This search seeks the biaxial strain in the (111) plane for which the volume per atom of Na3ClO (Pm-3m) equals 18.22 Å³ within 0.05 Å³. All runs are PBEsol calculations in VASP 6.6.1. Only the settings -2, -1, 0, +1 and +2 % are available for calculation.

The search starts at 0 %, which gives 18.01 Å³. The last result was too low. The relevant physical fact is that stretching a crystal usually gives it more volume. Accordingly, +2 % was chosen next. This run gave 18.49 Å³. From a straight line through the last two results, the target lies at about +0.9 %. The next run is at +1 % and gives 18.25 Å³. This is within the tolerance. The search is complete.